### Locating the pressure at which AlIr (CsCl type) reached the desired mean nearest-neighbour distance

The search concerned AlIr (CsCl type): at which pressure would its mean nearest-neighbour distance be 2.588 Å, within 0.001 Å? It was carried out with r2SCAN in VASP 6.6.1. Calculations could be performed at 0, 1.5, 3 and 6 GPa, and at these settings alone.

The first run, at 0 GPa, gave 2.593 Å.

So far the result had been too high. It is known that pressure usually brings the atoms closer together. The search therefore moved to 1.5 GPa, and this gave 2.588 Å.

This lay within the tolerance of the target, and the search ended there after two runs.